Target mean nearest-neighbour distance of HfMoCN (P3m1): determination of the shear strain between [11-20] and [0001]

The shear strain between [11-20] and [0001] is sought at which HfMoCN (P3m1) has a mean nearest-neighbour distance of 2.1882 Å within 0.0030 Å. Each run is a PBE calculation in VASP 6.6.1. The choice of setting is restricted to 0, +2.25, +4.5 and +6.75 %.

The first run, at +4.5 %, gives 2.1685 Å.

The value is too low. With only one run, the direction is unknown, so 0 % is tried next and gives 2.2018 Å.

The last two runs, joined by a straight line, reach the target at about +1.8 %. The run at +2.25 %, the nearest setting, yields 2.1863 Å.

The result is within the tolerance, so the search stops here, after three runs.